## Search over share of Se replaced by S for a target lattice parameter b in SnBi2Se3 (Immm)

We search for the share of Se replaced by S at which the lattice parameter b of SnBi2Se3 (Immm) reaches 6.101 Å within 0.010 Å, computing each run with PBE in CP2K. We restrict the calculations to the settings 0, 33.3, 66.7 and 100 %, since the setup admits no others.

We begin with a run at 0 %. It gives 6.147 Å.

The first run uses the outermost setting and returns a value that is too high, so every remaining candidate lies on one side of it. The next run uses 33.3 % and gives 6.096 Å.

This is close enough to the target of 6.101 Å, and the protocol ends after two runs.

The runs bracket 6.101 Å, and interpolation places it at approximately 30.0 %.